Task: find which of 11 crystals of space group Cm has an effective electron mass of 0.15 mₑ, within 0.01 mₑ. The effective electron mass is calculated for one candidate at a time, with LDA in VASP 6.6.1. Minimum direct gap for each candidate, known from earlier calculations:

```
candidate	minimum direct gap (eV)
Sc2Cd3SiO8	1.26
Zn4TeSe3	0.82
ScGa2PO7	4.12
In2Cd3GeO8	0.55
LiAsSe2	0.49
Al3GaSbAs3	1.02
AlGa4InN6	1.72
GaInSe3	0.57
Mg3Pb5Te6Se2	0.68
MgGe2SnN4	1.42
MgCu2SiSe3S	1.06
```

For crystals of space group Cm, earlier results show a trend: those with a larger minimum direct gap mostly have a larger effective electron mass. The search uses this.

First candidate: Mg3Pb5Te6Se2. Its effective electron mass is 0.25 mₑ. Too high. We choose LiAsSe2, with a smaller minimum direct gap of 0.49 eV. It gives 0.07 mₑ. Below target. Next candidate: GaInSe3, whose minimum direct gap is larger at 0.57 eV. Result: 0.18 mₑ. The result is above target. We move to a smaller minimum direct gap and pick In2Cd3GeO8 (0.55 eV). Result: 0.15 mₑ. This is the crystal in question, and the search is done.